Search over biaxial strain in the (100) plane for a target density in Si3SnO8 (C2/m)

We search for the biaxial strain in the (100) plane at which the density of Si3SnO8 (C2/m) reaches 5.24 g/cm³ within 0.01 g/cm³, computing each run with r2SCAN in VASP 6.6.1. We restrict the calculations to the settings -0.5, 0, +0.5 and +1 %, since the setup admits no others.

At 0 %, the first calculation yields 5.22 g/cm³. So far the value is too low. We know that stretching a crystal usually lowers its density. The next run therefore uses -0.5 % and returns 5.24 g/cm³. With this result inside the tolerance around the target of 5.24 g/cm³, the search concludes after two runs.